In this example we want to find the share of Ga replaced by Sn at which the maximum gap near the Fermi level of Ga2O3 (C2/m) comes to 1.8 eV, within 0.1 eV. We answer this with calculations using r2SCAN in VASP 6.6.1. Only 0, 8.33, 12.5 and 25 % are available as settings for the runs, and any answer must be chosen from among them.

To get started, we calculate at 25 % and obtain 1.1 eV. Since the first run sat at the edge of the available settings and its value was too low, all remaining candidates lie on one side. Of these, 12.5 % comes next, and it gives 1.8 eV. This is close enough to 1.8 eV to count as a match, so no further runs are needed. In total we made two runs.